For 9 crystals that contain niobium, the elastic constant C44 is calculated with PET-OMAD-S in UPET 0.3.1, candidate by candidate, until one reaches 42.2 GPa within 6.0 GPa.

For each candidate, the formation energy is already known from earlier calculations:

```
candidate          formation energy (eV/atom)
TaNb2WC2 (P3m1)                         -0.46
NbB2 (P6/mmm)                           -0.78
TaNbC2 (P-3m1)                          -0.35
TaNbWC3 (P3m1)                          -0.38
Ta3Nb2VN6 (P31m)                        -1.29
Ta3Nb3Pb2 (R32)                          0.16
TaNbVN3 (P3m1)                          -1.33
HfTi2NbN4 (P-6m2)                       -1.74
NbGaGeC (R3m)                            0.28
```

Among crystals that contain niobium, a higher formation energy mostly goes with a lower elastic constant C44, according to earlier results. This guides the choice of candidates.

For TaNbWC3, the first candidate, the result is 185.6 GPa. To lower the result, the search moves to a higher formation energy, choosing NbGaGeC (0.28 eV/atom). Its result is 6.2 GPa. Linear estimate from the last two results: a formation energy of about 0.15 eV/atom. Nearest candidate left: Ta3Nb3Pb2, with 0.16 eV/atom, giving 60.8 GPa. The search ends without a match. Based on the results so far and the rule that guided the search, the wanted crystal should have a formation energy between 0.16 eV/atom and 0.28 eV/atom, but none of the untried candidates falls in this range. The closest result came from Ta3Nb3Pb2, with 60.8 GPa.